Goal: find the biaxial strain in the (001) plane at which Ba3Zr2HfO9 (Cmmm) has a volume per atom of 15.272 Å³, within 0.070 Å³. We use PBEsol calculations in VASP 6.6.1. The data set covers -3, -1.5, 0, +1.5 and +3 % and no other settings.

We start at -1.5 %. This gives 14.272 Å³. So far the result is too low. We know that stretching a crystal usually gives it more volume. This points to +1.5 %, which gives 14.923 Å³. A straight line through the last two runs reaches the target at about +3.1 %. The nearest available setting is +3 %. It gives 15.267 Å³. The target is met within the tolerance. The search ends after three runs.

The runs are listed here in the order they were made.

\begin{tabular}{lr}
\hline
strain (\%) & volume per atom (Å³) \\
\hline
-1.5 & 14.272 \\
1.5 & 14.923 \\
3 & 15.267 \\
\hline
\end{tabular}